Using r2SCAN in the unnamed code, we look for the pressure that brings the volume per atom of Hf (hcp) to 22.23 Å³, within 0.05 Å³. The answer has to come from a fixed set of settings, because runs are possible only at 0, 0.7, 3 and 5 GPa.

We begin at 0 GPa, which gives 22.35 Å³. The last value is too high, and pressure lowers the volume per atom. So we step to 0.7 GPa, where the calculation returns 22.21 Å³. With this value inside the tolerance, the search is complete after two runs. For exactly 22.23 Å³, interpolation between the runs suggests about 0.600 GPa.